The task is to find the biaxial strain in the (001) plane that brings the density of Ga2AsP (P-4m2) to 4.83 g/cm³. A deviation of up to 0.01 g/cm³ is accepted. We use r2SCAN+rVV10 in VASP 6.6.1. Only the settings -2, -1, 0, +1 and +2 % are available for runs.

The search begins at 0 %, with a result of 4.78 g/cm³. The current result is too low. Because stretching a crystal usually lowers its density, the search turned to -1 %, which gave 4.83 g/cm³. This is within the tolerance, and the search ends.